## How to find the pressure that gives Ni2SeO (P4/mmm) a wanted maximum atomic spin moment

At which pressure does the maximum atomic spin moment of Ni2SeO (P4/mmm) reach 0.803 μB, within 0.005 μB? We answer this with calculations using PBE in SIESTA 5.4.2. Before these calculations, the crystal structures had been relaxed with a different method, PBEsol. Runs are available at 0, 2.5, 5 and 7.5 GPa and at no other settings.

The first run, at 0 GPa, gives 0.904 μB.

The value from the first run, made at the end of the range, is too high. The remaining settings all lie on one side, so 5 GPa comes next. It yields 0.843 μB.

The straight line through our last two points crosses the target near 8.3 GPa. Running at 7.5 GPa, the closest setting, gives 0.804 μB.

This result is close enough to the target, so the search stops after three runs.